For ZnAu (CsCl type), the density should come to 13.761 g/cm³, within 0.004 g/cm³, and the task is to find the strain along [111] under uniaxial stress that does this. Calculations are made with PBE+D3 in VASP 6.6.1. For reference, the settings that can be run are -0.5, 0, +0.5 and +1 %. Values in between cannot be computed directly.

The first run, at 0 %, gives 13.734 g/cm³. The value so far is too low. Since stretching a crystal usually lowers its density, the next run moves to -0.5 %, which gives 13.760 g/cm³. The target of 13.761 g/cm³ is now met within the tolerance, so the search ends after two runs.